The search varies the pressure until the band gap of Li2TaNbO6 (R3) matches 3.604 eV within 0.008 eV, using PBEsol in VASP. Runs are possible at 0, 2, 4, 6 and 8 GPa only.

A first run at 0 GPa returns 3.478 eV.

The opening run takes the outermost setting and falls short of the target. No setting lies further out, so the next candidate is 4 GPa. It gives 3.561 eV.

The last two runs, joined by a straight line, point to about 6.1 GPa. The search takes 6 GPa, the nearest available, and obtains 3.603 eV.

This lies within the tolerance, so the search stops here.